Target: elastic constant C33 of 200.26 GPa, tolerance 10.00 GPa, among 11 crystals that contain zirconium. Elastic constant C33 is computed per candidate, using r2SCAN in the unnamed plane-wave code.

Earlier calculations supply volume per atom for all candidates, listed below.

```
candidate  structure  volume per atom (Å³)
ZrTiVN3         P3m1                 10.05
Zr2RuN      P6_3/mmc                 15.16
Zr2RuSi     P6_3/mmc                 18.93
Zr2TlC      P6_3/mmc                 18.55
ZrTe       NiAs type                 24.12
Zr2TiNbN4      P-6m2                 11.04
ZrZnN2          P3m1                 12.28
ZrVWC2           R3m                 12.23
ZrTa2SiC4       P3m1                 13.64
ZrCoP2        P4/nmm                 14.27
ZrZnAgC2       I-4m2                 18.91
```

Guide for the selection: in earlier results for crystals that contain zirconium, volumes per atom and elastic constants C33 mostly move in opposite directions. Zr2TlC is run first and gives 224.27 GPa. The result is above target, so Zr2RuSi, with a larger volume per atom of 18.93 Å³, is next. It gives 196.30 GPa. This crystal is the one the search was looking for.